For Y2AsBr3 (P4/mmm), the question is which share of Y replaced by In gives a density of 4.61 g/cm³ within 0.03 g/cm³. Each run is a PBEsol calculation in VASP 6.6.1. Calculations are available only at 0, 25, 50, 75 and 100 %.

Starting at 75 %, the run gives 4.96 g/cm³.

Too high so far. A second run at 100 % fixes the direction and gives 5.19 g/cm³.

Wrong direction: the next run is at 50 %, on the other side, giving 4.76 g/cm³.

By linear estimate from the last two runs, the target lies near 33 %. The run at 25 %, the closest setting available, gives 4.67 g/cm³.

A straight line through the last two runs reaches the target at about 8 %. The nearest available setting, 0 %, gives 4.60 g/cm³.

With this run the target of 4.61 g/cm³ is reached within the tolerance, after five runs in all.